At which strain along [010] under uniaxial stress does the transverse strain of Ta2O5 (Cmmm) reach -0.3 %, within 0.1 %? This is determined by calculations with PBE in VASP 6.6.1. The available settings are limited to -2, -1, +1 and +2 %.

A first run at -2 % gives 0.6 %. The value so far is too high. Since a crystal that is stretched in one direction usually shrinks across it, the next setting was taken on the side this indicates: -1 %, which gave 0.3 %. The last two runs, joined by a straight line, put the target near +1.0 %. At +1 %, the nearest available setting, -0.3 % is obtained. This falls within the tolerance, so no further settings were tried.